Which of 11 crystals that contain zinc has a band gap of 0.728 eV, within 0.050 eV? Candidates are calculated one after another with optB88-vdW in Quantum ESPRESSO. All structures had been relaxed with PBE before the values were calculated. The mean atomic mass, already known for each candidate, is listed below.

```
candidate	structure	mean atomic mass (u)
MgZn2Cd2Te5	C2/m	101.8
ZnO	wurtzite	40.7
ZnHgSeS	P3m1	94.3
MgZn2Cd2Se5	C2/m	77.5
CdZnS2	P-4m2	60.5
Zn3Se2S	P3m1	64.4
ZnCdO2	P-4m2	52.4
ZnHgTeS	P3m1	106.4
ZnCdTe2	P-4m2	108.2
Zn2SeS	R3m	60.4
MgZn3O4	P3m1	35.6
```

For crystals that contain zinc, earlier calculations indicate that the band gap is mostly smaller where the mean atomic mass is higher. Candidates are selected with this in mind. The first candidate is ZnCdO2, with a band gap of 0.000 eV. Too low. A lower mean atomic mass is chosen next, that of MgZn3O4 (35.6 u), which yields 1.181 eV. From a straight line through the two latest results, a mean atomic mass of about 42.0 u is expected. Of the remaining crystals, ZnO (40.7 u) is nearest, giving 0.746 eV. This matches 0.728 eV within the tolerance, so the search is concluded with this crystal.